Which pressure gives Ni2Ge (P6_3/mmc) the wanted lattice parameter c

For Ni2Ge (P6_3/mmc), we look for the pressure at which the lattice parameter c equals 4.964 Å to within 0.003 Å. Each run uses PBEsol in SIESTA. Runs are possible only at 0, 1.5, 3, 4.5 and 6 GPa, so the answer is limited to these settings.

At 0 GPa, the first result is 5.013 Å. The current result is too high, and pressure usually shortens the lattice parameters. The search accordingly continues with 3 GPa and obtains 4.979 Å. A linear estimate from the last two runs puts the target near 4.3 GPa. We run at 4.5 GPa, the closest available setting, and obtain 4.964 Å. This is within the tolerance, so the search stops here.